Which strain along [001] under uniaxial stress brings the minimum optical phonon frequency of NiB (Cmcm) to a set value?

We look for the strain along [001] under uniaxial stress that brings the minimum optical phonon frequency of NiB (Cmcm) to 201.74 cm⁻¹, with a tolerance of 0.60 cm⁻¹. Each run uses PBEsol in the unnamed code. For this task, you pick your runs from -1.5, -0.75, 0, +0.75 and +1.5 % and from nothing else.

At 0 %, the first calculation yields 207.75 cm⁻¹.

Too high, and with only one point you cannot tell the direction. The next run, at +1.5 %, gives 201.35 cm⁻¹. The value is within the tolerance, and the search ends after two runs.